## Screening crystals that contain lanthanum by formation energy

Among 11 crystals that contain lanthanum, we want the one that reaches a formation energy of -2.4160 eV/atom, within 0.1000 eV/atom. We compute the formation energy with r2SCAN in VASP, one crystal after another. Here is the volume per atom for each candidate, taken from earlier calculations.

| candidate | volume per atom (Å³) |
|---|---|
| LaSc5Al2O12 (Cm) | 11.72 |
| La3Si2 (P4/mbm) | 28.24 |
| La3LuO6 (Cm) | 15.53 |
| La2AlCu3O6 (C2/m) | 14.91 |
| Th2LaCd3Ir3 (Amm2) | 22.70 |
| ThLa2Cd3Ir3 (Amm2) | 22.91 |
| La2Br3Cl3 (P-6) | 29.04 |
| La2AlRuO6 (P4/mmm) | 11.61 |
| La3ZnTl2 (P-3m1) | 30.14 |
| NaLaHfPbO6 (F-43m) | 14.12 |
| LaYSi2O7 (C2/c) | 13.87 |

We lean on a trend from earlier results. In crystals that contain lanthanum, the ones with a larger volume per atom mostly show a higher formation energy, and that tells us where to look.

Our first calculation, for NaLaHfPbO6, gives a formation energy of -2.5748 eV/atom.

Too low. We move to a larger volume per atom and take La2AlCu3O6, whose volume per atom is 14.91 Å³. It gives -2.3616 eV/atom.

So La2AlCu3O6 is our answer, with -2.3616 eV/atom. It takes two runs to get there.